For Si3Ge (P-4m2), the pressure giving a c-axis lattice thermal conductivity at 300 K of 74 W/(m K) within 1 W/(m K) is located with PET-MAD-S 1.6 calculations in UPET. Computations were restricted to 0, 1.5, 3 and 6 GPa.

Starting at 0 GPa, the result is 72 W/(m K). The value from the first run, made at an extreme setting, is below the target. The search therefore moves to the settings on one side, starting with 3 GPa, which gives 81 W/(m K). Since the target falls between the results at 0 GPa and 3 GPa, we run at 1.5 GPa, which lies between them, and obtain 77 W/(m K). The search ends without a match: 0 GPa and 1.5 GPa are adjacent settings whose results bracket 74 W/(m K), but both lie outside the tolerance. 0 GPa comes closest, at 72 W/(m K), and a straight line between the two results meets the target near 0.6 GPa.